## Biaxial strain in the (110) plane required for a given strain normal to the plane of GaInAg2Se4 (I-4)

The question is which biaxial strain in the (110) plane brings the strain normal to the plane of GaInAg2Se4 (I-4) to 1.2 %, within 0.2 %. It is answered by PBEsol calculations carried out with GPAW. Runs are available at -2.4, -1.2, +1.2 and +2.4 % and at no intermediate or further settings.

The run at +1.2 % is the first and gives -1.2 %. The result so far is too low. Since a crystal that is stretched in a plane usually gets thinner across it, the next run used -1.2 %, which gave 1.3 %. With 1.3 % at -1.2 %, the target is met after two runs. An interpolation between the runs gives about -1.10 % for exactly 1.2 %.